The question addressed here is at which strain along [1-100] under uniaxial stress the Fermi velocity of MoN (NiAs type) equals 6.661 ×10⁵ m/s to within 0.010 ×10⁵ m/s. Calculations with PBE in the unnamed plane-wave code are used to answer it. The available runs are restricted to the settings -4.5, -3, -1.5 and 0 %.

At -1.5 %, the first run yields 6.729 ×10⁵ m/s. As the value is too high and its dependence on the setting is not yet known, the next run is placed at -4.5 %. It gives 6.544 ×10⁵ m/s. A straight line through the last two runs reaches the target at about -2.6 %. The nearest available setting is -3 %, which gives 6.667 ×10⁵ m/s. The value is within the tolerance of the target, so the search stops here, after three runs in total.